### Finding a suitable electron affinity among sheets that contain selenium

The aim is to find, among 12 sheets that contain selenium, a crystal with an electron affinity of 4.3 eV, allowing 0.1 eV. Calculations with LDA in GPAW are done for one candidate after another. All calculations start from crystal structures that were first relaxed with PBE+D3(BJ).

The band gap of every candidate is already known from earlier calculations and is collected below.

```
candidate                            form  band gap (eV)
HfSn2Se6                     single layer          0.180
GeAsSe                       single layer          1.786
WMoSe4                       single layer          1.497
P2Se3                            2 layers          1.595
ZrHfSe4                          2 layers          0.220
BiSb3Te5Se                   single layer          0.602
HfSe2       parallel, Se over a deeper Se          0.244
BiSbTeSe2         turned 180°, Se over Te          0.531
Sb4Te5Se                     single layer          0.642
MoSe2                            2 layers          1.065
Y2Te2Se              parallel, Te over Te          0.603
SnSe2                            4 layers          0.430
```

Within sheets that contain selenium, earlier results link a larger band gap to a smaller electron affinity in most cases, which offers a guide for the search.

For Y2Te2Se, the first candidate, the calculated electron affinity is 5.3 eV.

As the value is too high, the next candidate should have a larger band gap. For WMoSe4, with 1.497 eV, the calculation gives 4.0 eV.

Being below the target, this result leads us to MoSe2, which has a smaller band gap of 1.065 eV. The calculation returns 4.3 eV.

Since this result falls within the tolerance, this is the crystal that was sought, found after three runs.